Finding the biaxial strain in the (0001) plane at which MgCO3 (R-3c) reaches a target in-plane stress

At what biaxial strain in the (0001) plane is the in-plane stress of MgCO3 (R-3c) equal to -2.768 GPa, within 0.300 GPa? We answer with PBEsol runs in VASP. Only the settings -1, -0.5, +0.5 and +1 % can be used for runs.

At -0.5 %, the first run gives -1.449 GPa. So far the result is too high, and more stretching needs more tensile stress. This points to -1 %, which gives -2.946 GPa. Close enough to -2.768 GPa, within the tolerance. Done. Exactly -2.768 GPa would lie at about -0.941 %, by interpolation between the runs.